# Which share of Al replaced by Ga gives Al3InSb4 (P-43m) the mean nearest-neighbour distance we want?

The task is to find the share of Al replaced by Ga at which Al3InSb4 (P-43m) has a mean nearest-neighbour distance of 2.6773 Å, within 0.0005 Å. I use PET-OMAD-S in UPET 0.3.1 for the calculations. Runs are available at 0, 33.3, 66.7 and 100 % and at no other setting.

The first calculation is at 33.3 %. It gives 2.6812 Å.

Since the result is too high and one run shows no direction, I add a run at 100 %. It gives 2.6771 Å.

This is within the tolerance of the target, so I stop here after two runs.

By interpolation between runs, the setting for exactly 2.6773 Å is about 96.7 %.